### The density of AlBAsN (Pmm2) as a function of pressure

This section reports on a search for the pressure at which AlBAsN (Pmm2) attains a density of 4.56 g/cm³, with a tolerance of 0.02 g/cm³. All runs use LDA in CP2K. Only the settings 0, 4, 8 and 12 GPa are open to calculation in the present work.

The initial run was made at 0 GPa and produced 4.44 g/cm³.

The value obtained so far is too low. Since pressure raises the density, the next run was made at 4 GPa, which gives 4.56 g/cm³.

The search is therefore complete, having required two runs in total.